## Searching crystals of 5 elements for a chosen longitudinal speed of sound

The question: which of 11 crystals of 5 elements has a longitudinal speed of sound of 5.543 km/s, within 0.100 km/s? The longitudinal speed of sound is calculated with PET-OMat-S in UPET, for one candidate at a time.

We start from known values. Earlier calculations give the mean nearest-neighbour distance listed here for each candidate.

```
candidate       structure  mean nearest-neighbour distance (Å)
Al5CoNiPt2Ru         Amm2                               2.5443
NaGaHg2Se3S            Cm                               2.4916
Zn3Al3AsP2S3           Cm                               2.3501
Ga4Ag2As2Se3S          C2                               2.4650
CoNi6IrSi4Ge4          Pm                               2.3340
Al3GaIn2SbAs5          Cm                               2.5302
GaIn3Sb2AsP            Pm                               2.6000
HfSi2GeSn2N8           Pm                               1.8475
Al3GaIn2Sb2As4         Cm                               2.5477
Li5MoAsPN            Pmmm                               2.1784
Si3Ge2SnPb2C4          P1                               2.0774
```

Earlier work on crystals of 5 elements helps here. In those crystals, the longitudinal speed of sound mostly falls as the mean nearest-neighbour distance rises. So we pick candidates accordingly.

1. First up is Al3GaIn2Sb2As4, with a result of 4.480 km/s.
2. A smaller mean nearest-neighbour distance should bring the value up. So we try CoNi6IrSi4Ge4, at 2.3340 Å. The result is 5.518 km/s.

So this crystal is the one sought. We stop here.